# Adjusting thickness of a film with (100) faces to reach a target ionisation energy in CuAsS (Pnma)

This section finds the thickness of a film with (100) faces at which the ionisation energy of CuAsS (Pnma) comes to 4.40 eV, within 0.01 eV, using calculations with PBE in VASP 6.6.1. Calculations are available only at 5.7, 11.4, 17.1 and 22.9 Å.

A first run at 22.9 Å yields 4.33 eV.

At the first setting, which lies at the edge of the range, the value was too low. The search continues on the only side left, with 11.4 Å, and the result is 4.40 eV.

Since the value is now within the tolerance, no further runs are needed. The search took two runs in all.